To find a crystal with an effective hole mass of 1.46 mₑ (tolerance 0.04 mₑ) among 9 crystals of space group Amm2 that contain oxygen, we calculated candidates individually with rev-vdW-DF2 in VASP.

Below, the candidates are listed together with their minimum direct gap, taken from earlier calculations.

```
candidate  minimum direct gap (eV)
MgPbO2                       1.280
TaSn2SbO6                    1.313
Sn6SeO5                      1.014
CrWO6                        1.682
NbSn2SbO6                    1.312
MgGe3O4                      1.812
CrMoO6                       1.935
MgGeO2                       1.515
MgSn3O4                      2.079
```

Among crystals of space group Amm2 that contain oxygen, a larger minimum direct gap has mostly gone with a larger effective hole mass in earlier results. The search was guided by this relation. Starting with TaSn2SbO6, we obtain an effective hole mass of 0.66 mₑ. Being too low, the value calls for a larger minimum direct gap. For CrMoO6, with 1.935 eV, the result is 1.54 mₑ. Assuming a linear relation between the last two points, the target corresponds to a minimum direct gap of roughly 1.878 eV. Among the candidates left, MgGe3O4 is closest at 1.812 eV, and it yields 1.47 mₑ. The search among crystals stopped here, with the sought crystal identified after three runs.